Among 12 crystals that contain barium, which one reaches a formation energy of −0.8003 eV/atom, within 0.1000 eV/atom? Calculations with PBEsol in VASP 6.6.1 go through them one at a time.

The table below shows each candidate's mean nearest-neighbour distance, as found in earlier calculations.

```
candidate,structure,mean nearest-neighbour distance (Å)
BaHfAl2O6,R32,1.993
BaZr2O5,C2/m,2.097
BaSrMgTeO6,F-43m,2.128
BaSc2HfO6,R32,2.051
Ba2HfSe2S2,I4/mmm,2.723
Ba4Zr2HfPbO12,I4/mmm,2.252
Ba2HfTiSe6,Fm-3m,2.727
BaIF,P4/nmm,2.976
BaSrNb2O6,P4/mmm,2.183
BaLaCd10,Pmmm,3.004
Ba3As2O8,R-3m,1.921
Ba2InSbTe5,Cmc2_1,2.984
```

The choice is guided by a trend seen earlier for crystals that contain barium: those with a larger mean nearest-neighbour distance tend to have a higher formation energy.

The first candidate is Ba4Zr2HfPbO12, with a formation energy of −3.0484 eV/atom.

The result is below the target. Moving to a larger mean nearest-neighbour distance, we try Ba2InSbTe5 (2.984 Å), which gives −0.9354 eV/atom.

The last two results, taken on a straight line, suggest a mean nearest-neighbour distance of roughly 3.031 Å. Nearest to that among the rest is BaLaCd10 (3.004 Å), giving −0.1894 eV/atom.

The results so far, together with the search rule, narrow the wanted mean nearest-neighbour distance to between 2.984 Å and 3.004 Å. Unfortunately, no candidate left to try falls there, so the search ends here. The closest value we saw was −0.9354 eV/atom, for Ba2InSbTe5.